Finding the biaxial strain in the (001) plane that gives TiSi (Pnma) the wanted maximum zone-centre phonon frequency without LO shift

The goal is a maximum zone-centre phonon frequency without LO shift of 465 cm⁻¹ for TiSi (Pnma), within 1 cm⁻¹. We vary the biaxial strain in the (001) plane and calculate each setting with HSE06 in the unnamed code. Only -0.5, 0, +0.5 and +1 % are available as settings for the runs.

Our first run uses +1 % and returns 458 cm⁻¹. Our first run sits at an extreme setting, and its value comes out too low. Only settings on one side remain, so we try +0.5 % next, which gives 466 cm⁻¹. That is close enough to the target of 465 cm⁻¹, and the search ends.